The question was at which share of I replaced by Br the lattice parameter a of Cd2I3Cl (single layer) would come to 8.1361 Å, with a tolerance of 0.0200 Å. Calculations with LDA in VASP were used to answer it. Calculations were possible only at 0, 33.3, 50, 83.3 and 100 %, so the search was restricted to these settings.

The search began with a run at 33.3 % and a result of 8.0054 Å.
This came out too low, but one run alone did not show the direction, so a second run followed at 83.3 %, giving 7.7966 Å.
Drawing a straight line through the last two results gave about 2 % for the target. The run at 0 %, the nearest possible setting, gave 8.1222 Å.
This met the requirement, and no further runs were made.